# Adjusting the density of V3Sn (P6_3/mmc) by pressure

For V3Sn (P6_3/mmc), the task is to locate the pressure that gives a density of 7.257 g/cm³, with a tolerance of 0.020 g/cm³. The runs are done with PET-OMat-S in UPET. The calculations can only be run at the following settings: 0, 2, 4 and 8 GPa.

Our first run is at 0 GPa. It gives 7.189 g/cm³.

Our current result is too low. We know from physics that pressure raises the density. This points to 4 GPa as the next setting, and the calculation gives 7.414 g/cm³.

A straight line through the last two runs reaches the target at about 1.2 GPa. The nearest setting available is 2 GPa, which gives 7.312 g/cm³.

The search therefore ends without a setting that reaches the target within the tolerance. The results for 0 GPa and 2 GPa, which sit next to each other in the range, bracket the target of 7.257 g/cm³, but both lie outside the tolerance. The best we can report is 2 GPa, with 7.312 g/cm³, and a linear interpolation places the target at roughly 1.1 GPa.